The search concerned Sn2PClO4 (Ama2): at which biaxial strain in the (001) plane would its in-plane stress be 0.66 GPa, within 0.10 GPa? It was carried out with PBEsol in VASP. Calculations could be performed at -1.6, -0.8, +0.8 and +1.6 %, and at these settings alone.

A first run was made at +1.6 %. It gave 1.26 GPa. Because more stretching needs more tensile stress, and the value up to this point was too high, +0.8 % was taken as the next setting. It yielded 0.66 GPa. With this value inside the tolerance, the search was complete after two runs.